**Adjustment of share of In replaced by Al to reach a set mean nearest-neighbour distance for InP (zinc blende)**

For InP (zinc blende), the share of In replaced by Al giving a mean nearest-neighbour distance of 2.413 Å, to within 0.009 Å, was sought through a series of calculations with PBEsol in Quantum ESPRESSO 7.5. Calculations could be carried out only at 0, 25, 50, 75 and 100 %.

A first calculation at 0 % yielded 2.543 Å. The value from the first run was too high, and that run had already used a setting at the limit of the range. This left settings on one side only. The run with 25 % gave 2.443 Å. The change was in the right direction but too small. A run further along, at 75 %, gave 2.393 Å. From the last two runs, a linear estimate placed the target at roughly 55 %. The nearest setting available was 50 %, which gave 2.419 Å. This was within the tolerance, and the search ended.

The runs described above are listed below in the order in which they were made.

| share replaced (%) | mean nearest-neighbour distance (Å) |
|---|---|
| 0 | 2.543 |
| 25 | 2.443 |
| 75 | 2.393 |
| 50 | 2.419 |